For InI (single layer), we need the share of I replaced by Cl at which its lattice parameter a comes to 4.811 Å within 0.009 Å. We find it with PET-OMat-S runs in UPET. Runs can only be done at 0, 37.5, 50, 75 and 100 %.

Starting at 100 %, the calculation yields 4.461 Å. Because the first run already sat at one end of the range and came out too low, the search can only move to one side. With 50 %, the result is 4.806 Å. That is close enough to the target of 4.811 Å, and the search stops here.